Among 11 crystals of three elements, we look for a bulk modulus of 127.20 GPa, with a tolerance of 4.00 GPa. The bulk modulus is calculated with PBEsol+D3(BJ) in GPAW, one crystal after another. The table below lists the volume per atom of each candidate, taken from earlier calculations.

```
candidate         volume per atom (Å³)
B12AsP (R3m)                       8.8
Sr4TeS3 (Pm-3m)                   28.1
Sr4Te3S (Pm-3m)                   32.5
B2AsP (P-4m2)                     12.3
GaBP2 (R3m)                       15.6
GaIn3N4 (P-43m)                   14.2
Hg2SeS (P-4m2)                    26.5
TlCuS2 (P-4m2)                    21.1
Hg4SeS3 (P-43m)                   25.7
B2SbAs (P-4m2)                    15.2
GaInSe2 (P4/mmm)                  21.5
```

Among crystals of three elements, a larger volume per atom has in earlier results mostly gone with a lower bulk modulus, and we use this to pick the next candidate.

Our first choice is B2AsP, with a result of 161.79 GPa. Since the value is too high, we move to GaBP2, which has a larger volume per atom (15.6 Å³). The result is 115.66 GPa. A straight line through the last two results puts the target at a volume per atom of about 14.8 Å³. Of the crystals left, B2SbAs comes nearest, at 15.2 Å³, and gives 126.76 GPa. This crystal meets the target of 127.20 GPa, so the search stops after three runs.